### On the biaxial strain in the (111) plane required for a given band gap in NaBr (rock salt)

The question addressed here is what biaxial strain in the (111) plane gives NaBr (rock salt) a band gap of 3.675 eV, allowing a deviation of 0.010 eV. It is answered by calculations with LDA in Elk. The crystal structures used here had previously been relaxed with r2SCAN. Results can be obtained at 0, +1, +2 and +3 %, but not at intermediate or further settings.

The search begins at 0 %, where the result is 3.846 eV. With the first run at the outermost setting and its value too high, only settings on the opposite side are left to consider. The next run, at +1 %, gives 3.762 eV. Fitting a straight line to the two most recent points suggests about +2.0 %. The closest setting that can be used is +2 %, where the result is 3.680 eV. This result is close enough to the target, within the stated tolerance, and the search ends at this point.